We're searching for the strain along [111] under uniaxial stress that gives GaAs (zinc blende) a volume per atom of 24.30 Å³, plus or minus 0.02 Å³, by running PBE in GPAW at several settings. The set of possible runs is limited to -1, 0, +1 and +2 %.

At 0 %, the first calculation comes out at 23.99 Å³.

The value so far is too low. We know that stretching a crystal usually gives it more volume, so the next setting should lie on the side that corrects this. That points to +1 %, which gives 24.14 Å³.

If we draw a straight line through the last two runs, it reaches the target at about +2.1 %. The nearest setting we can use is +2 %, and that gives 24.31 Å³.

So the result falls within the tolerance, and the search is finished after three runs.